### Screening of crystals that contain silver for a chosen value of the band gap

This search targets a band gap of 1.63 eV (within 0.08 eV) among 10 crystals that contain silver. I calculate candidates one by one with r2SCAN+D3(BJ) in the unnamed code. The mean atomic mass is already known for every candidate and is listed below.

| candidate | structure | mean atomic mass (u) |
|---|---|---|
| Cu2AgRh | Heusler | 84 |
| AgNO2 | Imm2 | 38 |
| Al2CuAgS4 | I-42m | 44 |
| InAg6Sn | P4/mmm | 110 |
| GaAg2BSeS3 | P1 | 59 |
| AgGaS2 | I-42d | 60 |
| LiGa2AgSe4 | I-4 | 71 |
| K3Ag3Bi2 | P-6m2 | 107 |
| AlAgO2 | P6_3/mmc | 42 |
| Ca3Ag3Bi2P | P-6 | 99 |

Since earlier results for crystals that contain silver mostly pair a higher mean atomic mass with a smaller band gap, I use the mean atomic mass to pick which candidate to try.

1. K3Ag3Bi2 is calculated first and gives 0.00 eV.
2. Since the value is too low, the next candidate should have a lower mean atomic mass. I take AgGaS2 (60 u), which yields 1.62 eV.

This crystal matches the target of 1.63 eV within the tolerance, so it is the one I was looking for. The search took two runs.